We ask at which biaxial strain in the (111) plane the density of C (diamond) reaches 3.52 g/cm³, within 0.01 g/cm³, and answer with PBE calculations in CP2K. The answer has to come from a fixed set of settings, because runs are possible only at -1, -0.5, 0, +0.5 and +1 %.

The first run, at 0 %, gives 3.49 g/cm³. The value so far is too low. Since stretching a crystal usually lowers its density, we move to -1 %, which gives 3.56 g/cm³. The last two runs, joined by a straight line, put the target at about -0.43 %. We take -0.5 % as the nearest setting and find 3.53 g/cm³. We are now within the tolerance, so no further run is needed. The search takes three runs in total.